Question: which of 10 single layers has an ionisation energy of 6.0 eV, within 0.1 eV? We calculate the ionisation energy one candidate at a time, using PBEsol in GPAW.

Earlier calculations give the band gap of each candidate. The table below lists them.

```
candidate     band gap (eV)
In2PICl2               0.15
MgCdICl3               3.25
ZnGa2S4                1.13
Bi2Sb2TeSe5            0.60
In2Sb4Te3Se6           0.28
MgCdBr4                3.43
PtSnTe4                0.00
Ga3Se2S                2.19
CdBi2Se4               0.70
SnPHSe3                1.44
```

Among single layers, a larger band gap mostly goes with a higher ionisation energy. This comes from earlier results. It helps us pick the next candidate.

For SnPHSe3, the first candidate, we get 5.1 eV. Too low. We move to a larger band gap and try MgCdICl3 (3.25 eV). The result is 6.8 eV. The last two results suggest, by a straight line, a band gap of about 2.40 eV. Among those left, Ga3Se2S is nearest with 2.19 eV. It yields 6.0 eV. This is the crystal the search was after. It took three runs to find it.